### Crystals of three elements: screening by volume per atom

The volume per atom of 9 crystals of three elements is calculated one by one with PET-MAD-S 1.6 in UPET until one comes to 14.0 Å³ within 0.7 Å³.

For every candidate the mean atomic mass is available beforehand:

| candidate | mean atomic mass (u) |
|---|---|
| V2PC (P4/mmm) | 36 |
| Ga3PN2 (P3m1) | 45 |
| NbVP2 (Imm2) | 51 |
| LiAgF2 (Cm) | 38 |
| AlTlBi2 (P4/mmm) | 162 |
| Li2HfF6 (P-31m) | 34 |
| Ca3SnTe4 (Pm-3m) | 94 |
| GaCuTe2 (R-3m) | 97 |
| GaIn2As3 (I-4m2) | 87 |

Within crystals of three elements, earlier data link a higher mean atomic mass with a larger volume per atom in most cases. This guides the choice, and the rule is not applied beyond crystals of three elements.

The first candidate is Ca3SnTe4, with a volume per atom of 32.4 Å³.

The next candidate, V2PC, has a lower mean atomic mass of 36 u and gives 11.5 Å³.

A straight line through the last two results puts the target at a mean atomic mass of about 43 u. Ga3PN2 comes nearest among those left (45 u) and gives 14.0 Å³.

This crystal is the one that was looked for. No further candidates are checked.